Runs with GLLB-SC in GPAW 26.7.0 are used to find the biaxial strain in its plane at which MoS2 (single layer) reaches a minimum direct gap of 2.573 eV. A deviation of up to 0.030 eV is accepted. Before these calculations, the structures had been relaxed with PBEsol. Runs are possible only at -1.6, -0.8, 0, +0.8 and +1.6 %.

A run at +0.8 % comes first. It gives 2.327 eV. This is too low. One run does not show which way to go. A second run at +1.6 % gives 2.163 eV. The value moved away from the target. So we turn around and run at -0.8 %. The result is 2.590 eV. The result lies within the tolerance. No further runs are needed.